The question is at which thickness of a film with (001) faces the mean nearest-neighbour distance of KF (rock salt) reaches 2.6807 Å, within 0.0005 Å. I answer it with PBE+D4 calculations in CP2K 2026.2. Runs are available only at 8.1, 10.8, 13.6 and 16.3 Å.

My first setting was 10.8 Å, which gives 2.6866 Å.

Too high. A single run gives no direction, so I added a run at 13.6 Å and got 2.6819 Å.

That step went the right way but not far enough, so I moved on to 16.3 Å. It gives 2.6804 Å.

This value is acceptable, and I stopped the search.

The complete run log, in order of execution, is as follows.

| thickness (Å) | mean nearest-neighbour distance (Å) |
|---|---|
| 10.8 | 2.6866 |
| 13.6 | 2.6819 |
| 16.3 | 2.6804 |